Calculations with LAK, run in VASP, were set up to find the biaxial strain in the (001) plane at which the density of GeSe2 (I-42d) reached 4.293 g/cm³, give or take 0.005 g/cm³. Only a fixed set of settings was available for the simulations: 0, +0.8, +1.6 and +2.4 %.

A first calculation at 0 % yielded 4.361 g/cm³. The value so far was too high. Since stretching a crystal usually lowers its density, the next run used +1.6 %, which gave 4.294 g/cm³. This matched 4.293 g/cm³ closely enough, and the search was complete.